The task was to find which of 10 crystals of space group P-6m2 had a mean nearest-neighbour distance of 2.26 Å, within 0.02 Å. The mean nearest-neighbour distance was calculated with PBEsol in Quantum ESPRESSO for one candidate at a time.

For all candidates, the mean atomic mass was available in advance, as listed in the following table.

| candidate | mean atomic mass (u) |
|---|---|
| NbRuCN | 55.0 |
| RbSrCO3F | 36.0 |
| IrRu3 | 123.9 |
| Zr2SiO3 | 43.1 |
| Na2NbCuO4 | 33.3 |
| Re6WMo | 174.6 |
| RhRu3 | 101.5 |
| Ni7Si4 | 47.6 |
| CoRu3 | 90.5 |
| Nb4CrN5 | 49.4 |

Among crystals of space group P-6m2, earlier results indicated that the mean nearest-neighbour distance was mostly larger where the mean atomic mass was higher. The search was guided by this.

The first candidate was Re6WMo, whose mean nearest-neighbour distance came out at 2.72 Å. With the result too high, we chose RhRu3, whose mean atomic mass of 101.5 u was lower. Its calculation gave 2.62 Å. That was too high, so a crystal with a lower mean atomic mass came next: Ni7Si4, whose mean atomic mass was 47.6 u. It gave 2.29 Å. The last two results, joined by a straight line, suggested a mean atomic mass of about 42.7 u. The next run was therefore for Zr2SiO3, at 43.1 u, and gave 2.27 Å. With this result close enough to 2.26 Å, the search among the crystals was complete.